At which pressure does the volume per atom of CoSi2 (fluorite) come to 12.496 Å³, within 0.020 Å³? Runs with CHGNet 0.3.0 in the chgnet package were made to find out. Runs were possible only at the following settings: 0, 2, 4 and 6 GPa.

The run at 0 GPa came first and gave 12.855 Å³. The next setting, 2 GPa, was chosen on the side indicated by the fact that pressure lowers the volume per atom, as the value so far was too high. It gave 12.760 Å³. A straight line through the last two runs reached the target at about 7.6 GPa. The nearest setting available, 6 GPa, gave 12.378 Å³. The last two runs, joined by a straight line, met the target near 4.8 GPa. The next run used 4 GPa, as near as was available, and gave 12.505 Å³. At 4 GPa, with 12.505 Å³, the target was met after four runs.